Calculations with revPBE in FLEUR are made, one candidate after another, to find which of 8 crystals of space group C2/m reaches a density of states near the Fermi level of 0.23 states/eV per atom within 0.02 states/eV per atom. The crystal structures had previously been relaxed with PBE, and these calculations were made on the relaxed structures. Each candidate is listed below with its mean atomic mass, a quantity already known:

```json
[
  {"candidate": "Ni2WMo2", "mean atomic mass (u)": 98.6},
  {"candidate": "In2AuSn2", "mean atomic mass (u)": 132.8},
  {"candidate": "FeReB8", "mean atomic mass (u)": 32.9},
  {"candidate": "Ni3Ag2Sn2", "mean atomic mass (u)": 89.9},
  {"candidate": "Mn4AlGaB4", "mean atomic mass (u)": 36.0},
  {"candidate": "Sr2TaSnO6", "mean atomic mass (u)": 57.1},
  {"candidate": "Sr2RuSnO6", "mean atomic mass (u)": 49.1},
  {"candidate": "CrFeB8", "mean atomic mass (u)": 19.4}
]
```

Among crystals of space group C2/m, a higher mean atomic mass has generally gone together with a higher density of states near the Fermi level in earlier results, and the search makes use of this.

Starting with Ni3Ag2Sn2, one obtains a density of states near the Fermi level of 0.64 states/eV per atom. Being too high, this result points to a crystal with a lower mean atomic mass. The choice falls on CrFeB8 (19.4 u), which yields 0.11 states/eV per atom. On a linear estimate from the two most recent results, the target corresponds to a mean atomic mass near 35.4 u. The closest remaining candidate is Mn4AlGaB4, at 36.0 u. Its result is 0.53 states/eV per atom. Drawing a straight line through the last two points, one expects the target at a mean atomic mass of roughly 24.1 u. FeReB8, with 32.9 u, lies nearest to this and yields 0.24 states/eV per atom. This crystal therefore meets the requirement, and the search ends.